Tuning the mean nearest-neighbour distance of Zr3CN (R-3) by thickness of a film with (0001) faces

For Zr3CN (R-3), the aim is a mean nearest-neighbour distance of 2.193 Å within 0.006 Å, reached by varying the thickness of a film with (0001) faces. The runs use PBEsol in VASP. Calculations are available only at the settings 5.3, 10.5, 15.8 and 21.1 Å.

Starting at 5.3 Å, the calculation returns 2.116 Å.

The value from the first run, made at the end of the available range, is too low. The search accordingly moves to the settings that remain on one side, beginning with 10.5 Å, which gives 2.190 Å.

This value lies within the tolerance of the target, so the search stops here.